This entry searches 14 silicon-doped crystals for one with a substitution energy of 1.065 eV, within 0.100 eV. Candidates are calculated one by one with MACE-MPA-0 in MACE. Earlier calculations give the change in volume per atom of each candidate:

```
candidate,crystal structure,defect,change in volume (%)
Zr2HfCN2,P-3m1,"Si-doped, cell of 24 atoms",3.810
TaCr3CN3,P3m1,"Si-doped, cell of 32 atoms",2.371
MgAlInSe4,I-4,"Si-doped, cell of 56 atoms",-0.556
Al2Ga3InSb6,P31m,"Si-doped, cell of 36 atoms",-0.297
GaInSbN,R3m,"Si-doped, cell of 28 atoms",-0.405
Al4SbP3,P-43m,"Si-doped, cell of 32 atoms",-1.162
Al3P2N,C222,"Si-doped, cell of 24 atoms",6.677
Ti3AlC2,P6_3/mmc,"Si-doped, cell of 48 atoms",1.986
SrMg2N2,P4mm,"Si-doped, cell of 40 atoms",3.011
Ga2SbAs,P3m1,"Si-doped, cell of 36 atoms",-0.272
Y2PCl3,P4/mmm,"Si-doped, cell of 24 atoms",0.876
AlBN2,P-4m2,"Si-doped, −1% biaxial strain in the (001) plane, cell of 32 atoms",-0.742
Ga3AlN4,Pm,"Si-doped, cell of 32 atoms",-1.394
ZrCoSb,half-Heusler,"Si-doped, cell of 24 atoms",-1.533
```

Among silicon-doped crystals, those with a larger change in volume per atom mostly have a higher substitution energy. The search uses this. Starting with Si-doped AlBN2 gives a substitution energy of 0.402 eV. This is too low. The next candidate is Si-doped Y2PCl3, whose change in volume per atom is larger, at 0.876 %. It gives 2.087 eV. The last two results, joined by a straight line, point to a change in volume per atom of about -0.105 %. Si-doped Ga2SbAs, at -0.272 %, is the closest left. It gives 1.027 eV. This is the crystal searched for. The search ends.